Among 9 films with (110) faces, a crystal with a minimum direct gap of 1.93 eV is sought, within a tolerance of 0.09 eV. Each candidate is calculated in turn, with PBEsol+D3(BJ) in SIESTA.

For each candidate, the mean nearest-neighbour distance is available from earlier work and is summarised here.

| candidate | crystal structure | film | mean nearest-neighbour distance (Å) |
|---|---|---|---|
| MgZnO2(110) | P4/mmm | 12.7 Å | 2.10 |
| ZnSe(110) | zinc blende | 10.0 Å | 2.42 |
| ZnO(110) | rock salt | 15.1 Å | 2.08 |
| InSb(110) | – | 9 Å, Sb at the surface | 2.82 |
| In2SbP(110) | – | 9 Å, P at the surface | 2.64 |
| HgS(110) | zinc blende | 4.2 Å | 2.47 |
| MgO(110) | rock salt | 7.5 Å | 2.04 |
| In2SbAs(110) | – | 9 Å, As at the surface | 2.71 |
| CaSO4(110) | F-43m | 6.0 Å | 1.62 |

The choice is guided by a trend seen in earlier results for films with (110) faces: where the mean nearest-neighbour distance is larger, the minimum direct gap is mostly smaller.

First, In2SbP(110) was calculated, giving 0.61 eV.

Too low. Following the rule of thumb, ZnSe(110) was chosen next for its smaller mean nearest-neighbour distance of 2.42 Å, and it gave 2.00 eV.

This identifies the crystal in question, and no further candidates were examined.